## Selection by effective electron mass from crystals that contain oxygen

I ask which of 10 crystals that contain oxygen has an effective electron mass of 0.21 mₑ, within 0.03 mₑ, and calculate the effective electron mass for one candidate at a time with PBE in VASP.

From earlier calculations, the candidates have the band gaps shown here.

| candidate | band gap (eV) |
|---|---|
| AlPO4 (I-4) | 5.7 |
| TaAlO4 (I4_1md) | 2.6 |
| Ca2SiCO6 (R32) | 3.8 |
| ZrHf2SiO8 (Pmm2) | 1.7 |
| Sc2CdO4 (I-4) | 2.8 |
| GaInSiGeO7 (P1) | 2.5 |
| La2SnPbO6 (R-3) | 2.6 |
| MgCO3 (R-3c) | 5.0 |
| NaLaSn2O6 (Fm-3m) | 1.3 |
| BaO2 (I4/mmm) | 2.3 |

The choice is guided by a trend seen earlier for crystals that contain oxygen. Where the band gap is larger, the effective electron mass is mostly larger as well.

For Ca2SiCO6, the first candidate, the result is 0.72 mₑ. Too high. I therefore pick BaO2, whose band gap is smaller at 2.3 eV, and obtain 0.59 mₑ. That is too high, so I turn to a crystal with a smaller band gap: NaLaSn2O6, whose band gap is 1.3 eV. It gives 0.20 mₑ. This crystal fits 0.21 mₑ, and it ends the search after three runs.